At which biaxial strain in the (0001) plane does ZnBeO2 (P3m1) have a minimum direct gap of 2.01 eV, within 0.01 eV? We answer this question with WC calculations in FLEUR. The calculations use crystal structures that we relax beforehand with PBE. For this question, the available settings are -1.5, -0.75, 0, +0.75 and +1.5 %, and we cannot compute any values in between.

We start at −0.75 % and obtain 2.05 eV. We are above the target but cannot yet tell which way to go, so we run at 0 % as well. This gives 2.08 eV.

A linear estimate from the last two points puts the target at about −1.75 %. The closest setting available is −1.5 %, and it yields 2.01 eV. This meets the target of 2.01 eV within the tolerance, and the search finishes after three runs.